Which of these 9 films that contain zinc has a surface energy of 0.379 J/m², give or take 0.030 J/m²? We work through them one by one with SevenNet-l3i5 runs in SevenNet 0.13.0.

Each candidate's mean nearest-neighbour distance is known from previous calculations and listed below.

\begin{tabular}{lrrr}
\hline
candidate & crystal structure & film & mean nearest-neighbour distance (Å) \\
\hline
ZnSe(110) & zinc blende & 10.0 Å & 2.4468 \\
Zn4CdSe5(100) & I-4m2 & 8.2 Å & 2.4616 \\
MgZnSe2(10-10) & P6\_3mc & 7.1 Å & 2.4354 \\
Zn4Te2SeS(010) & Cm & 10.4 Å & 2.4378 \\
Zn5TeS4(100) & I-4m2 & 6.0 Å & 2.3390 \\
ZnSiN2(11-20) & P3m1 & 6.2 Å & 1.7698 \\
Mg2ZnO3(010) & C2/m & 9.1 Å & 2.0593 \\
Zn2SeS(11-20) & R3m & 3.9 Å & 2.3087 \\
MgZnF4(100) & P-42\_1m & 9.5 Å & 1.9909 \\
\hline
\end{tabular}

Earlier work on films that contain zinc suggests a rule of thumb: where the mean nearest-neighbour distance is larger, the surface energy is mostly lower. We follow it here.

Run 1 is ZnSiN2(11-20), and the surface energy comes out as 1.036 J/m². The last result is above the target, so the search moves to a larger mean nearest-neighbour distance. MgZnF4(100), with 1.9909 Å, gives 0.530 J/m². A straight line through the last two results puts the target at a mean nearest-neighbour distance of about 2.0569 Å. Of those left, Mg2ZnO3(010) (2.0593 Å) is closest, and it gives 1.717 J/m². That went the wrong way for Mg2ZnO3(010). Mean nearest-neighbour distance clearly isn't the whole story, but the search goes on. Since the value exceeds the target, the next candidate is ZnSe(110), whose mean nearest-neighbour distance is larger at 2.4468 Å. Its result is 0.367 J/m². That matches 0.379 J/m² within the tolerance, so this is our crystal.